# The density of crystals that contain tantalum: a screening

We search 16 crystals that contain tantalum for one whose density equals 7.059 g/cm³ within 0.300 g/cm³. Each candidate in turn gets a calculation with r2SCAN in the unnamed code.

We start from the mean atomic mass of each candidate, which the table gives:

```
candidate    structure  mean atomic mass (u)
Zr2Ta2ReW         C2/m                   152
Ta2MoCN2          Amm2                    83
Ta2Nb3C5          R-3m                    70
KTaO3             Amm2                    54
ScTa5            P-62m                   158
TaNbCN           P-6m2                    75
ScTaRu2        Heusler                   107
TiTaNb2O8           Cm                    45
LiScTa        P6_3/mmc                    78
Ti5Ta            P-62m                    70
TaNbSi2          P-6m2                    83
SrTa2PbO6        Fm-3m                    75
Ti3Ta3Al2C4      P-3m1                    66
Ta4CrRu3N4        I4mm                    95
HfTa6C7           Immm                    96
Ba3TaNbO8          R3m                    63
```

Earlier results for crystals that contain tantalum show that those with a higher mean atomic mass mostly have a higher density, and this guides the choice of the next candidate.

We begin with Ta2Nb3C5 and obtain 10.393 g/cm³. Since the value is too high, we choose TiTaNb2O8, with a lower mean atomic mass of 45 u. The calculation gives 5.744 g/cm³. Joining the last two results by a straight line, we expect the target at a mean atomic mass of about 52 u. KTaO3, at 54 u, lies nearest and gives 7.001 g/cm³. This crystal is therefore the one the search looks for.